### Finding the biaxial strain in its plane that gives SnO (single layer) a chosen band gap

For SnO (single layer) I look for the biaxial strain in its plane at which the band gap comes to 2.817 eV, within 0.040 eV, using PBE calculations in ABINIT 10.8.3. The runs I have available cover 0, +1.5, +3 and +6 % and nothing in between.

To start, I take 0 % and get 3.015 eV. My first run used a setting at one end of the range, and the value came out too high. That leaves settings on one side only, so I try +3 % next, which gives 2.603 eV.

If the value changed linearly, the target would be reached at about +1.4 %. The closest available setting is +1.5 %. It gives 2.832 eV. This is near enough to 2.817 eV, and the search is finished.